Here we ask which of 13 crystals that contain aluminium comes within 0.1000 eV/atom of a formation energy of −3.2091 eV/atom. Calculations with MACE-MPA-0+D3(BJ) in MACE are run for one candidate after another. Earlier calculations give us a starting point: the mean nearest-neighbour distance of each candidate, shown in the table below.

| candidate | structure | mean nearest-neighbour distance (Å) |
|---|---|---|
| ScAl2InS6 | Cm | 2.355 |
| YAlO3 | R32 | 2.014 |
| GaAlSb2 | Pmn2_1 | 2.650 |
| LaScAl2O6 | P4/mmm | 1.985 |
| Al2O3 | R-3c | 1.861 |
| SrZrAl2O6 | P4/mmm | 1.982 |
| ScAl2Ga2In3O12 | R3 | 1.957 |
| CdAl2O4 | spinel | 1.969 |
| Al3GaSbAs3 | R3m | 2.482 |
| AlGa9In2Se3S9 | P31m | 2.384 |
| AlGa3In2Sb5As | Cm | 2.620 |
| AlGaAg2O4 | P-6m2 | 2.007 |
| AlGa2SbAs2 | Imm2 | 2.495 |

Earlier results for crystals that contain aluminium show that those with a larger mean nearest-neighbour distance mostly have a higher formation energy as well. We use this to guide the choice among the candidates.

Our first calculation is for AlGa2SbAs2, with a result of −0.2413 eV/atom. The result is above the target. We therefore move to a smaller mean nearest-neighbour distance and try Al2O3 (1.861 Å), which gives −3.2616 eV/atom. That makes this crystal the one we wanted, and the search is done.